At what biaxial strain in the (0001) plane does the volume per atom of Ba3Si6N4O9 (P3) reach 13.648 Å³, within 0.050 Å³? We answer this with PBEsol calculations in GPAW 26.7.0. Runs are limited to -3, -1.5, 0, +1.5 and +3 %, and no intermediate settings are available.

A first calculation is made at 0 % and gives 14.112 Å³. So far the value is too high. It is known that stretching a crystal usually gives it more volume. The search therefore moves to -3 %, which gives 13.657 Å³. The result is within the tolerance of the target value, so no further runs are needed.